Exercise: search 12 crystals that contain nitrogen for an elastic constant C44 of 84.7 GPa. The tolerance is 3.0 GPa. We calculate one candidate at a time with r2SCAN in VASP.

We already know the volume per atom for every candidate from earlier calculations. They are collected in the following table.

```json
[
  {"candidate": "Zr2SiN4", "structure": "spinel", "volume per atom (Å³)": 11.82},
  {"candidate": "CaMg2N2", "structure": "P-3m1", "volume per atom (Å³)": 13.08},
  {"candidate": "Hf3CrN4", "structure": "Pm-3m", "volume per atom (Å³)": 11.12},
  {"candidate": "AlBPN", "structure": "P3m1", "volume per atom (Å³)": 11.45},
  {"candidate": "Ta4C3N", "structure": "Pm-3m", "volume per atom (Å³)": 11.03},
  {"candidate": "TaW2N3", "structure": "R32", "volume per atom (Å³)": 10.43},
  {"candidate": "In3P2N", "structure": "P3m1", "volume per atom (Å³)": 22.18},
  {"candidate": "CaTaNO2", "structure": "P4/mmm", "volume per atom (Å³)": 12.81},
  {"candidate": "AlIn2N3", "structure": "I-4m2", "volume per atom (Å³)": 13.69},
  {"candidate": "Ge2SiN4", "structure": "spinel", "volume per atom (Å³)": 9.36},
  {"candidate": "YN", "structure": "rock salt", "volume per atom (Å³)": 14.67},
  {"candidate": "Hf2SiN4", "structure": "spinel", "volume per atom (Å³)": 11.46}
]
```

Among crystals that contain nitrogen, a larger volume per atom mostly goes with a lower elastic constant C44. This is known from earlier results. It helps us choose the next candidate.

1. The first candidate is Ta4C3N. Its elastic constant C44 comes out as 164.2 GPa.
2. This is too high. So we choose a crystal with a larger volume per atom: YN, with 14.67 Å³. It gives 131.7 GPa.
3. Too high. Next comes In3P2N, with a larger volume per atom of 22.18 Å³. It yields 30.6 GPa.

The results so far, together with the rule that guided the search, place the wanted crystal at a volume per atom between 14.67 Å³ and 22.18 Å³. None of the untried candidates has a volume per atom in that range. The closest result was that of YN, at 131.7 GPa. The search therefore ends here without a match.